Tuning the lattice parameter b of AlInAsP (Pmm2) by pressure

For AlInAsP (Pmm2), we look for the pressure that gives a lattice parameter b of 4.124 Å within 0.002 Å, using PBE calculations in GPAW. The setup permits runs at 0, 0.5, 1 and 2 GPa. No intermediate or further settings enter the calculation.

At 0 GPa, the first calculation yields 4.134 Å. The current value is too high. Since pressure usually shortens the lattice parameters, the search moves to 1 GPa, which gives 4.114 Å.

A straight line through the two latest runs points to about 0.50 GPa. The closest available setting, 0.5 GPa, returns 4.124 Å. The result meets the target of 4.124 Å within the tolerance, so the search stops here.